The question is which pressure gives Ga6AgIr (P-6m2) a volume per atom of 16.18 Å³, to within 0.05 Å³. I answered it with PBEsol calculations in VASP 6.6.1. Runs are only available at 0, 2, 4 and 6 GPa.

A first run at 0 GPa gives 17.13 Å³. So far the result is too high. Because pressure lowers the volume per atom, the setting moves to 2 GPa, which gives 16.76 Å³. A straight line through the last two runs reaches the target at about 5.1 GPa. The nearest available setting is 6 GPa, which gives 16.15 Å³. That is within the tolerance, so the search stops here.